## Search over pressure for a wanted density of Mg4SiSnO8 (P2/m)

This workflow looks for the pressure that brings the density of Mg4SiSnO8 (P2/m) to 4.392 g/cm³, allowing a deviation of 0.020 g/cm³, and answers the question with PBE calculations in VASP 6.6.1. Runs are possible only at the following settings: 0, 3, 6 and 12 GPa.

The search begins at 0 GPa, where the calculation gives 4.280 g/cm³.
The latest result is too low. The next setting is taken from the side indicated by the fact that pressure raises the density, so the search proceeds to 6 GPa, where the value is 4.481 g/cm³.
From the last two points, a linear estimate places the target at roughly 3.3 GPa. The run at 3 GPa, the closest setting on offer, returns 4.387 g/cm³.
The result is within the tolerance, so the workflow accepts it and stops the search.